Here 16 crystals that contain silver are searched for a transverse speed of sound of 2.49 km/s, within 0.09 km/s. MACE-MPA-0 runs in MACE take them one after another. Known in advance, the mean atomic mass of each candidate is listed below:

```
candidate	structure	mean atomic mass (u)
Al3Cu3AgPt5	P2/m	112.90
Al2GaAg3O6	C2/m	45.27
CoAg3	R-3m	95.64
Cu6Ag6Sn3Sb	Pmm2	94.15
GaAgHg2Te4	I-42m	136.15
NaAl2Ag3B2S8	C2	42.42
AlGa3Ag4O8	P-3m1	49.73
Cu2AgAuSn2	I4mm	111.56
MgAgAsS3	Cc	50.55
GaInAg2O4	P2/m	58.03
In5Ag	P4/mmm	113.66
In3Ag5O4	C2/m	78.98
AlCu2Ag2	R3m	73.96
KAg2PS4	I-42m	51.76
AlAg6As	Pmm2	93.64
InAg7O4	C2/m	77.83
```

Earlier results for crystals that contain silver show that a higher mean atomic mass mostly goes with a lower transverse speed of sound. This guides the choice.

The first candidate is In5Ag. Its transverse speed of sound comes out as 0.78 km/s. The last result is below the target, so the search moves to a lower mean atomic mass. Al2GaAg3O6, with 45.27 u, gives 3.18 km/s. Linear estimate from the last two results: a mean atomic mass near 64.93 u. Of the remaining candidates, GaInAg2O4, at 58.03 u, comes nearest. Result: 2.43 km/s. The search ends here, after three runs. This crystal is the one sought.